The question is which of 11 crystals that contain sulfur has a mean nearest-neighbour distance of 2.5954 Å, within 0.0200 Å. The mean nearest-neighbour distance is calculated for one candidate at a time with optPBE-vdW in VASP 6.6.1.

Here is the mean atomic mass of each candidate, known beforehand.

| candidate | mean atomic mass (u) |
|---|---|
| TaNbS4 (Pm) | 67.02 |
| TiMoTe2S2 (P-6m2) | 77.19 |
| LiAlS2 (I-42d) | 24.51 |
| CuInS2 (P-4m2) | 60.62 |
| Sb4SeS (P-3m1) | 99.68 |
| ScZr3S4 (Pm-3m) | 55.86 |
| Bi4SeS (P-3m1) | 157.83 |
| WS2 (R3m) | 82.65 |
| As4SeS (P-3m1) | 68.45 |
| Zr5Se3S (Cm) | 80.57 |
| Hf3SeS5 (R3) | 86.08 |

The choice is guided by earlier results for crystals that contain sulfur. In these, crystals with a higher mean atomic mass mostly also have a larger mean nearest-neighbour distance.

1. First candidate: LiAlS2, with a mean nearest-neighbour distance of 2.3191 Å.
2. Below target. The next choice is TaNbS4, with a higher mean atomic mass of 67.02 u, giving 2.4852 Å.
3. The last two results, on a straight line, call for a mean atomic mass near 95.22 u. Sb4SeS comes closest with 99.68 u and gives 2.8901 Å.
4. A linear estimate from the last two results gives a mean atomic mass of about 75.91 u. The closest remaining candidate is TiMoTe2S2 (77.19 u). Its result is 2.6232 Å.
5. Since the value is too high, a lower mean atomic mass is needed. As4SeS has 68.45 u and gives 2.6000 Å.

This is the crystal that was looked for, so the search ends here.